Choosing one of the crystals that contain oxygen by its elastic constant C12

In this part I wanted to find out which of 12 crystals that contain oxygen has an elastic constant C12 of 36.70 GPa, within 8.00 GPa. I calculated the elastic constant C12 for one candidate at a time with optB88-vdW in SIESTA. Earlier calculations give the volume per atom for every candidate. I list them below.

```
candidate          volume per atom (Å³)
Na2O (Pn-3m)                     21.183
HfO2 (P4_2/nmc)                  11.285
NbAlPb2O6 (Fm-3m)                12.407
Ba2TiPbO6 (Fm-3m)                14.686
Li5AgSO2 (P4/mmm)                13.616
Ca3SnO (Pm-3m)                   22.329
Mg3ZnO4 (R-3m)                    9.744
TiO2 (P4_2/mnm)                  10.608
HfSO (P2_13)                     15.401
IrO2 (rutile)                    10.868
GeO2 (P4_2/mnm)                   9.938
ZnO (rock salt)                   9.947
```

I chose the next candidate based on earlier results for crystals that contain oxygen, where a larger volume per atom usually comes with a lower elastic constant C12.

1. My first calculation was for Mg3ZnO4, with a result of 80.32 GPa.
2. The value was too high. I therefore picked NbAlPb2O6, with a larger volume per atom of 12.407 Å³, and got 125.75 GPa.
3. The result of NbAlPb2O6 went against the trend I had assumed, which means the volume per atom does not explain everything. I continued with the remaining candidates. To bring the result down, I went to HfSO, which has a larger volume per atom (15.401 Å³). Its result was 108.92 GPa.
4. This was too high, so I chose a crystal with a larger volume per atom next: Na2O, whose volume per atom is 21.183 Å³. It gave 32.89 GPa.

This crystal matches the target of 36.70 GPa within the tolerance, which ended my search.